**Searching crystals that contain selenium for a wanted band gap**

Of 10 crystals that contain selenium, I want the one whose band gap is 0.30 eV, within 0.06 eV. Calculations with BLYP+D3(BJ) in SIESTA are done for one candidate at a time. The formation energy of each candidate is known from earlier calculations and is listed below.

| candidate | structure | formation energy (eV/atom) |
|---|---|---|
| Cd3TeSeS | Imm2 | −0.532 |
| In2TeSe | P-6m2 | −0.415 |
| CdSe | zinc blende | −0.558 |
| CdSe | wurtzite | −0.573 |
| Ga4Se3S | R3m | −0.673 |
| Zn5TeSe4 | I-4m2 | −0.561 |
| Zn3TeSeS | Imm2 | −0.606 |
| Mg3TeSeS | Imm2 | −1.352 |
| MgHg4Se5 | I-4m2 | −0.478 |
| Mg2ZnCdSe4 | P3m1 | −0.998 |

For crystals that contain selenium, those whose formation energy is higher have mostly had a band gap that is smaller, according to earlier results. That guides which candidate comes next.

Starting with Zn3TeSeS, the band gap is 1.14 eV.

Above target. The next choice is MgHg4Se5, with a higher formation energy of −0.478 eV/atom, giving 0.00 eV.

A linear estimate from the last two results gives a formation energy of about −0.512 eV/atom. The closest remaining candidate is Cd3TeSeS (−0.532 eV/atom). Its result is 0.59 eV.

Summary after three runs: the search found no crystal. With 0.30 eV as the target, the search rule and the results in hand place the wanted formation energy between −0.532 eV/atom and −0.478 eV/atom, and no remaining candidate has a value there. The closest result was 0.59 eV, for Cd3TeSeS.